At which biaxial strain in the (100) plane does Zn2SiGeN4 (P2_1) have a minimum direct gap of 1.862 eV, within 0.030 eV? To find out, we run PBE calculations in VASP 6.6.1 at several settings. Calculations are available only at 0, +1.5, +3 and +4.5 %, so the answer has to be chosen from among these settings.

A first calculation at 0 % yields 2.536 eV. We started at one end of the available settings, and the value there is too high. Only the settings on the opposite side can help, so the next run uses +1.5 % and yields 2.326 eV. A straight line through the last two runs reaches the target at about +4.8 %. The nearest available setting is +4.5 %, which gives 1.850 eV. The result agrees with 1.862 eV to within the tolerance, and no further runs are needed.